## Selecting among films with (110) faces a crystal with a prescribed electron affinity

Using PBE+D3(BJ) in GPAW, the electron affinity is calculated for one candidate after another, in order to find which of 14 films with (110) faces reaches 3.4 eV within 0.1 eV. Before these calculations, the structures were relaxed with PBE. The values of band gap from earlier calculations are collected in the following table.

```
candidate,crystal structure,film,band gap (eV)
CdS(110),zinc blende,16.8 Å,1.3
SiC(110),zinc blende,"13.9 Å, H-capped",1.7
In2SbP(110),–,"9 Å, P at the surface",0.5
ZnTe(110),zinc blende,10.9 Å,1.6
SnSe2(110),I-42d,22.3 Å,1.1
GaN(110),zinc blende,9.6 Å,1.5
InCuSe2(110),I-42d,6.2 Å,0.9
SnO2(110),rutile,10.2 Å,0.6
GaBi(110),zinc blende,4.6 Å,0.6
Al2O3(110),C2/m,8.6 Å,3.2
HgSe(110),zinc blende,15.5 Å,0.2
AlSb(110),zinc blende,13.2 Å,0.7
BaS(110),rock salt,9.1 Å,2.2
SiO2(110),C222_1,13.2 Å,1.6
```

The choice is guided by earlier results for films with (110) faces: where the band gap is larger, the electron affinity mostly takes a smaller value. Starting with ZnTe(110), the calculated electron affinity is 3.6 eV. The value is too high. Taking SiC(110) next, whose band gap is 1.7 eV and thus larger, gives 3.4 eV. This crystal therefore satisfies the condition, and the search ends after two runs.